## Matching a set minimum direct gap within a group of crystals of three elements

Task: find which of 13 crystals of three elements has a minimum direct gap of 3.431 eV within 0.200 eV, calculating the minimum direct gap with HSE06@PBE in GPAW 26.7.0 for one candidate at a time. The geometries come from an earlier relaxation with PBE.

The mean atomic mass, already known, is listed for each candidate:

```
candidate  structure  mean atomic mass (u)
KClO3           Pnma                 24.51
Cs2GeCl6       Fm-3m                 61.24
Li2GeS3           Cc                 30.45
PdPtF8            C2                 45.35
MgZn5O6           R3                 37.27
YInN2       I4_1/amd                 57.94
Cs2BrF        P4/mmm                 91.18
MgSn5O6           Cm                 59.49
LiTaO3        P4/mbm                 47.18
Zn2TeSe        P-4m2                 84.33
AlTlH4         I-4m2                 39.23
Si5P6O25         R-3                 20.17
Al3Ga2Sb5         Cm                 82.92
```

For crystals of three elements, earlier results link a higher mean atomic mass mostly to a smaller minimum direct gap. The next candidate is picked accordingly.

Zn2TeSe comes first and yields 1.695 eV. Too low. Next is Cs2GeCl6, whose mean atomic mass is lower (61.24 u). Result: 3.451 eV. This crystal is therefore the answer, found after two runs.